## Finding the thickness of a film with (110) faces that sets the electron affinity of MgO (rock salt)

For MgO (rock salt), the thickness of a film with (110) faces is varied until the electron affinity lies within 0.009 eV of 2.246 eV. The electron affinity at each setting is calculated with r2SCAN+D4 in the unnamed code. Runs are available only at 6, 7.5, 9 and 10.5 Å.

Run 1 at 10.5 Å: 2.115 eV.

The first result, obtained at the outermost setting, is under the target. All remaining settings therefore lie in one direction, and the next run, with 7.5 Å, gives 2.242 eV. This meets the target of 2.246 eV within the allowed deviation. No further runs are needed.